At which biaxial strain in the (001) plane does the band gap of GaAs (zinc blende) reach 1.46 eV, within 0.01 eV? To answer this, calculations with HSE06 in VASP are run at several settings. Before these calculations, the crystal structures had been relaxed with a different method, namely PBEsol. Runs can be made at -3, -2, -1 and 0 %, but not at values in between or beyond these.

Starting at 0 %, we obtain 1.40 eV.

An extreme setting was used for the first run, and the value it produced is too low. This leaves settings on one side only, and the natural next step is -1 %. That run gives 1.46 eV. With this result inside the tolerance, the search stops, having taken two runs in total.